The target is a maximum zone-centre phonon frequency without LO shift of 877.1 cm⁻¹, with a tolerance of 30.0 cm⁻¹, among 14 crystals of space group I4/mcm. Each candidate is calculated separately with PBE in VASP 6.6.1.

For each candidate the mean atomic mass is already available, as listed here.

| candidate | mean atomic mass (u) |
|---|---|
| ZnIn2 | 98.34 |
| RbInTe2 | 113.87 |
| AlInO3 | 37.96 |
| MgHfO3 | 50.16 |
| YAlO3 | 32.78 |
| LaScO3 | 46.37 |
| SrZrO3 | 45.37 |
| AgAs2 | 85.90 |
| Ta2Ir | 184.71 |
| CdPbSe2 | 119.39 |
| AlGaO3 | 28.94 |
| KBa4P3O | 77.48 |
| Na2Zn | 37.12 |
| Ta2Ag | 156.59 |

In earlier results for crystals of space group I4/mcm, the mean atomic mass and the maximum zone-centre phonon frequency without LO shift mostly move in opposite directions. A higher mean atomic mass therefore points to a lower maximum zone-centre phonon frequency without LO shift, and that guides the choice.

Starting with CdPbSe2, the calculated maximum zone-centre phonon frequency without LO shift is 183.6 cm⁻¹. The last result lies below the target. Going to a lower mean atomic mass, the choice is AlGaO3 with 28.94 u, giving 1151.9 cm⁻¹. A linear estimate from the last two points places the target near a mean atomic mass of 54.61 u. The nearest candidate left is MgHfO3 (50.16 u), which gives 900.8 cm⁻¹. That matches the target within the tolerance, so the search stops with this crystal.